This search looked among 8 crystals of space group P4/mmm for one with an elastic constant C11 of 285.9 GPa, within 8.0 GPa. Candidates were calculated one after another using PET-OMat-S in UPET 0.3.1. Before the search, the mean nearest-neighbour distance of each candidate was already known from earlier calculations:

```
candidate    mean nearest-neighbour distance (Å)
HfZn2Ge                                    2.798
BaSrTa2O6                                  2.208
GaCo2NiN                                   2.029
ZrRuSi2                                    2.766
Cs2MgPbBr6                                 3.013
SrFe2SnO6                                  2.102
Fe5Co2Ni2Pt                                2.478
CoNi2Pd                                    2.494
```

Among crystals of space group P4/mmm, a larger mean nearest-neighbour distance mostly went with a lower elastic constant C11 in earlier results, and the search made use of this.

1. The first candidate was Fe5Co2Ni2Pt, with an elastic constant C11 of 138.0 GPa.
2. The result was below the target, and the next candidate was chosen with a smaller mean nearest-neighbour distance. This was SrFe2SnO6 (2.102 Å), which gave 206.9 GPa.
3. Since the value was too low, GaCo2NiN was calculated next, as its mean nearest-neighbour distance of 2.029 Å was smaller. The result was 345.7 GPa.

The search closed without a result. From the values obtained and the rule that guided the choice of candidates, the mean nearest-neighbour distance sought lay between 2.029 Å and 2.102 Å. Of the candidates still untried, none fell between these limits. Among the crystals computed, GaCo2NiN was closest, at 345.7 GPa.